**Screening crystals of space group Cm that contain sulfur for a target maximum zone-centre phonon frequency without LO shift**

Using r2SCAN in the unnamed plane-wave code, we calculate the maximum zone-centre phonon frequency without LO shift of 12 crystals of space group Cm that contain sulfur one at a time until we find one at 273.7 cm⁻¹, within 9.0 cm⁻¹.

Below are the values of volume per atom for all candidates, as obtained in earlier calculations.

```
candidate     volume per atom (Å³)
CdAu2PbTeS3                 27.179
CdCu2SnSe3S                 23.667
ZnCu2SiSeS3                 18.643
CuAg2C3S3N3                 20.525
ZnCu2SnSe3S                 22.229
Zn2CdTe2S                   27.202
CaCu2SiSeS3                 20.363
CaMg2ZnCd2S6                24.287
Cd2HgSeS2                   26.704
CaCu2SnSe3S                 24.795
Mg4Te3S                     30.660
MgAu2SiSe3S                 23.799
```

Among crystals of space group Cm that contain sulfur, a larger volume per atom has mostly gone together with a lower maximum zone-centre phonon frequency without LO shift in earlier results. That trend helps decide which candidate to try next.

For the first candidate, CdCu2SnSe3S, the result is 309.6 cm⁻¹. The target lies lower, so we went to a crystal with a larger volume per atom: MgAu2SiSe3S, at 23.799 Å³, which gives 437.4 cm⁻¹. This is a step away from the target. MgAu2SiSe3S does not follow the rule of thumb, so the volume per atom cannot be the whole story. Since the value is too high, we picked CaCu2SnSe3S, which has a larger volume per atom of 24.795 Å³. The result is 329.3 cm⁻¹. Since the value is too high, we picked Cd2HgSeS2, which has a larger volume per atom of 26.704 Å³. The result is 281.6 cm⁻¹. With this value inside the tolerance, the search is complete and this crystal is the answer.